## Biaxial strain in the plane normal to [001] and the band gap of PbSe (rock salt)

This section asks one question. What biaxial strain in the plane normal to [001] gives PbSe (rock salt) a band gap of 0.38 eV, within 0.02 eV? Runs with r2SCAN in the unnamed plane-wave code settle it. Only the settings -3.51, -2.44, 0, +0.74 and +1.26 % are available for runs.

The first run, at 0 %, gives 0.66 eV. This lies above the target. To learn which way to go, a second run follows at +1.26 %. It yields 0.73 eV. That step made things worse. The next run is on the other side, at −2.44 %, and gives 0.48 eV. By a linear estimate from the last two runs, the target lies near −3.92 %. The closest setting is −3.51 %. Its result is 0.38 eV. The value falls within the tolerance. The search took four runs in all.

The table below lists all runs in the order they were made.

| strain (%) | band gap (eV) |
|---|---|
| 0 | 0.66 |
| 1.26 | 0.73 |
| −2.44 | 0.48 |
| −3.51 | 0.38 |